**The biaxial strain in the (0001) plane needed for a set minimum direct gap of WMoTe3Se (P3m1)**

Which biaxial strain in the (0001) plane brings the minimum direct gap of WMoTe3Se (P3m1) to 0.75 eV within 0.01 eV? PBE runs in CP2K decide it. Geometries come from an earlier relaxation with rev-vdW-DF2. Only -2.4, -1.6, -0.8 and 0 % are available as settings.

At 0 % the result is 0.67 eV. Too low at the first run, which used the outermost setting. The next run therefore uses -0.8 % and gives 0.75 eV. -0.8 % meets the target: 0.75 eV, against 0.75 eV, after two runs.